At which biaxial strain in the (001) plane does the volume per atom of MnAs (Pnma) reach 13.558 Å³, within 0.010 Å³? I answer this with PBEsol calculations in Quantum ESPRESSO 7.5. I can only run the calculations at -1.5, -1, -0.5 and 0 %, so the answer must be picked from these settings.

I start at 0 % and get 13.636 Å³. With the value too high, I look at what we know: stretching a crystal usually gives it more volume. This points me to −1 %, and that run gives 13.479 Å³.

By a straight line through the two most recent points, the target lies at about −0.50 %. At −0.5 %, the closest setting I can use, I get 13.557 Å³. Close enough: the search finishes here, after three runs in total.

The following table gathers the runs described above, listed in the order I ran them.

| strain (%) | volume per atom (Å³) |
|---|---|
| 0 | 13.636 |
| −1 | 13.479 |
| −0.5 | 13.557 |